This section seeks, among 14 crystals that contain boron, a crystal whose formation energy equals -0.20 eV/atom to within 0.05 eV/atom, with each candidate calculated in turn using PET-OMat-S as implemented in UPET. As a starting point, the table below collects the volume per atom of each candidate, as obtained in earlier calculations.

```
candidate,structure,volume per atom (Å³)
InB2Sb3,P3m1,23.2
MnCrB4,Pmmm,7.6
Al3Ga4BAs4N4,P3m1,16.1
GaB5P6,P31m,13.0
MnIrB4,Pmm2,8.6
FeCoNi2B2,Fmm2,8.8
YScBN3,P3m1,10.5
BaZn2B2,I4/mmm,17.4
InBPN,R3m,14.1
B3As3N8,Pm,10.0
Al2B3N5,R3m,7.8
FeNiB2,Pmc2_1,7.9
NbB,Cmcm,11.6
MnRhB2P2,Pm,11.1
```

For crystals that contain boron, earlier results indicate that a larger volume per atom mostly comes with a higher formation energy. This relation is used to direct the search.

The search opens with BaZn2B2, for which the formation energy comes to 0.41 eV/atom. With the value too high, the next choice is YScBN3, which has a smaller volume per atom of 10.5 Å³ and gives -0.60 eV/atom. A straight line through the last two results puts the target at a volume per atom of about 13.2 Å³. Among the remaining candidates, GaB5P6 comes nearest, with 13.0 Å³, and it gives -0.31 eV/atom. The last two results, joined by a straight line, point to a volume per atom of about 13.9 Å³. The search therefore continues with InBPN, whose volume per atom of 14.1 Å³ is the closest among those left, and obtains -0.19 eV/atom. This crystal thus meets the target of -0.20 eV/atom, which concludes the search.